We have 9 crystals that contain phosphorus, and we want to find one with an effective hole mass of 0.229 mₑ, within 0.006 mₑ. The effective hole mass is calculated with PBE in CP2K 2026.2, one candidate at a time. Before these calculations, the crystal structures had been relaxed with LDA.

Earlier calculations give us the minimum direct gap of every candidate. These values are collected in the following table.

<table>
<tr><th>candidate</th><th>structure</th><th>minimum direct gap (eV)</th></tr>
<tr><td>Al2AsP</td><td>R3m</td><td>2.2</td></tr>
<tr><td>Al2Ga2In3P7</td><td>R3m</td><td>1.1</td></tr>
<tr><td>AlIn2AsP2</td><td>Imm2</td><td>1.2</td></tr>
<tr><td>GaIn2AsP2</td><td>Imm2</td><td>0.7</td></tr>
<tr><td>In2BAsP2</td><td>Imm2</td><td>0.7</td></tr>
<tr><td>Al5SbAs3P</td><td>R3m</td><td>0.8</td></tr>
<tr><td>Al2Ga3As2P3</td><td>R3m</td><td>1.3</td></tr>
<tr><td>Ga2AsP</td><td>Pm</td><td>1.2</td></tr>
<tr><td>GaIn5P6</td><td>Pm</td><td>0.8</td></tr>
</table>

When we choose among the candidates, a pattern from earlier results helps. In crystals that contain phosphorus, those with a larger minimum direct gap mostly also have a larger effective hole mass.

The first candidate is Al2AsP. Its effective hole mass comes out as 0.318 mₑ. To bring the value down, a crystal with a smaller minimum direct gap is needed. Al2Ga3As2P3, with a minimum direct gap of 1.3 eV, gives 0.228 mₑ. Because this result is within the tolerance, this crystal is the one we were looking for.